The question was which of 12 crystals of space group P31m had a volume per atom of 24.957 Å³, within 0.800 Å³. I calculated the volume per atom for one candidate at a time with PET-OMat-S in UPET.

Each candidate's mean atomic mass was known in advance and is given here.

```
candidate,mean atomic mass (u)
AlIn3B2N6,40
FeCo3Ni3Pd5,78
TiSi5C6,22
Cd3SeS2,80
Y3AlIn2N6,51
Ga6As3P2N,60
Be5CdTe6,77
Si8GeSn3,54
Sc3Al2InN6,32
Zn3Si2GeC3S3,38
ZnHg8Te6S3,141
Pb6Te3SeS2,147
```

I relied on a trend seen in earlier results for crystals of space group P31m: a higher mean atomic mass mostly came with a larger volume per atom.

The first candidate was ZnHg8Te6S3, and its volume per atom came out as 32.674 Å³. The result was above the target, so the next candidate needed a lower mean atomic mass. I chose Cd3SeS2 (80 u), which gave 27.375 Å³. Joining the last two results with a straight line gave about 52 u for the mean atomic mass needed. I picked Y3AlIn2N6 (51 u), the nearest one left, and got 16.142 Å³. A linear estimate from the previous two results put the target at a mean atomic mass near 74 u. Next was Be5CdTe6, whose mean atomic mass of 77 u was the closest left, and it came out at 24.639 Å³. With this crystal inside the tolerance, the search was complete after four runs.